Band gap of crystals of two elements: search for a set value

Task: among 10 crystals of two elements, find one with a band gap of 3.5 eV (tolerance 0.2 eV). Method: r2SCAN+D4, in the unnamed plane-wave code, one candidate per run.

Already available for all candidates is the mean atomic mass:

| candidate | structure | mean atomic mass (u) |
|---|---|---|
| LuN | rock salt | 94.49 |
| BeBr2 | Ibam | 56.27 |
| SnO2 | P4_2/mnm | 50.24 |
| MgCl2 | R-3m | 31.74 |
| Cr3Ge | Pm-3n | 57.15 |
| SrO2 | I4/mmm | 39.87 |
| SiS2 | Ibam | 30.74 |
| ZrO2 | Pnma | 41.07 |
| NiGe2 | Cmce | 67.98 |
| LaN | rock salt | 76.46 |

The choice is guided by earlier results for crystals of two elements, in which those with a higher mean atomic mass mostly have a smaller band gap.

Starting with NiGe2, the band gap comes out as 0.0 eV. Too low. Next candidate, lower in mean atomic mass: SrO2 (39.87 u), with 3.5 eV. This crystal is the one sought, and the search ends.